## Which of the films that contain oxygen has the wanted minimum direct gap?

Task: which of 9 films that contain oxygen has a minimum direct gap of 0.9 eV, within 0.1 eV? We calculate the minimum direct gap with PBEsol in VASP 6.6.1, one candidate at a time.

Earlier calculations give the mean nearest-neighbour distance of each candidate. The table lists them.

```
candidate       crystal structure    film  mean nearest-neighbour distance (Å)
In2O3(001)                   C2/c  10.6 Å                                 2.04
CdO(11-20)               wurtzite   5.4 Å                                 2.13
Zn2CdO3(010)                 Imm2  20.0 Å                                 1.98
Li2ZnGeO4(010)               C2/m   5.8 Å                                 1.87
BiVO4(110)               I4_1/amd   5.2 Å                                 1.80
BaZnO2(10-10)              P3_121  11.9 Å                                 2.07
HfTiO4(100)                 I-4m2   7.8 Å                                 1.90
Y2Si2O7(110)                 C2/m  16.1 Å                                 1.74
SnSiO4(010)                P2_1/c   4.6 Å                                 1.77
```

For films that contain oxygen, earlier results show that a larger mean nearest-neighbour distance mostly goes with a smaller minimum direct gap. We use this to pick the next candidate. First we calculate HfTiO4(100). Its minimum direct gap is 3.3 eV. The result is too high. Next comes a crystal with a larger mean nearest-neighbour distance. We take CdO(11-20) (2.13 Å) and get 0.9 eV. This matches the target of 0.9 eV. The search ends here.